The aim is to find, among 14 germanium-doped crystals, one with a substitution energy of 3.07 eV (tolerance 0.20 eV). Each candidate is calculated in turn with PBEsol in Quantum ESPRESSO. Known distances to the site's neighbours from earlier calculations, per candidate:

| candidate | crystal structure | defect | mean distance to neighbours (Å) |
|---|---|---|---|
| TiP2O7 | Pa-3 | Ge-doped, cell of 40 atoms | 1.726 |
| ScAlO3 | R32 | Ge-doped, cell of 40 atoms | 2.075 |
| GaPbBO4 | Pnma | Ge-doped, cell of 28 atoms | 1.920 |
| YRu2Si2 | I4/mmm | Ge-doped, cell of 25 atoms | 2.438 |
| KAlTe2 | I4/mcm | Ge-doped, −2% biaxial strain in the (001) plane, cell of 32 atoms | 2.745 |
| MgNi2Sb | Heusler | Ge-doped, cell of 32 atoms | 2.504 |
| ZnCuAgSiTe4 | I-4 | Ge-doped, cell of 32 atoms | 2.643 |
| NiSi | Pmmn | Ge-doped, cell of 32 atoms | 2.404 |
| Ba3SrSi8 | R32 | Ge-doped, cell of 24 atoms | 2.494 |
| GaBP2 | P3m1 | Ge-doped, cell of 36 atoms | 2.282 |
| SiB3 | Imma | Ge-doped, cell of 32 atoms | 2.113 |
| ZrTiCN | R3m | Ge-doped, cell of 32 atoms | 2.423 |
| Al3NO3 | R-3m | Ge-doped, cell of 28 atoms | 2.256 |
| ScAl2GaO6 | R3 | Ge-doped, cell of 40 atoms | 2.055 |

In germanium-doped crystals, the distance to the site's neighbours and substitution energy have mostly moved in opposite directions in earlier results: a larger distance to the site's neighbours, a lower substitution energy. That is used to pick the next candidate.

The first run, for Ge-doped KAlTe2, gives 1.47 eV. Below target, so the next candidate has a smaller distance to the site's neighbours: Ge-doped MgNi2Sb at 2.504 Å. It gives -0.21 eV. Ge-doped MgNi2Sb goes the wrong way relative to the trend. Distance to the site's neighbours alone does not decide the outcome. Since the value is too low, a smaller distance to the site's neighbours is needed. Ge-doped SiB3, with 2.113 Å, gives 3.02 eV. This crystal meets the target within the tolerance. Total: three runs.